Setting the strain normal to the plane of InAlN2 (R3m) by way of the biaxial strain in the (0001) plane

The target for InAlN2 (R3m) is a strain normal to the plane of 0.451 %, within 0.050 %. The setting to find is the biaxial strain in the (0001) plane, and PET-MAD-S 1.6 calculations in UPET 0.3.1 are used for it. The available settings are -1, -0.5, +0.5 and +1 %, and no others.

Run one is at +1 % and yields -0.451 %. The value so far is too low. Since a crystal that is stretched in a plane usually gets thinner across it, the next setting to try is -0.5 %. It gives 0.233 %.

Drawing a straight line through the last two results gives roughly -0.98 %. The nearest setting we can use is -1 %, and it gives 0.471 %. Good enough. The search is finished.